At which strain along [110] under uniaxial stress does the volume per atom of MgSiP2 (I-42d) reach 20.731 Å³, within 0.010 Å³? This is answered with r2SCAN calculations in the unnamed plane-wave code. The accessible settings are limited to -2, -1, 0, +1 and +2 %, and no intermediate values can be run.

Starting at 0 %, the result is 20.858 Å³. Physically, stretching a crystal usually gives it more volume. The value so far being too high, the next run uses -2 % and produces 20.736 Å³. This meets the target of 20.731 Å³ within the tolerance, and no further runs are needed after two runs.